At what biaxial strain in the (001) plane does the density of Na2TaNbO6 (P4/mmm) reach 6.066 g/cm³, within 0.020 g/cm³? Calculations with PBEsol in VASP answer this. For this search, the available settings are -4.5, -3, -1.5 and 0 %. Values in between cannot be calculated.

The first run, at 0 %, gives 5.620 g/cm³. We know that stretching a crystal usually lowers its density. The current value is too low. This points to -1.5 % as the next setting. The result is 5.763 g/cm³. A straight line through the last two runs reaches the target near -4.7 %. The closest available setting is -4.5 %. It gives 6.062 g/cm³. Close enough. The target of 6.066 g/cm³ is reached, and the search ends after three runs.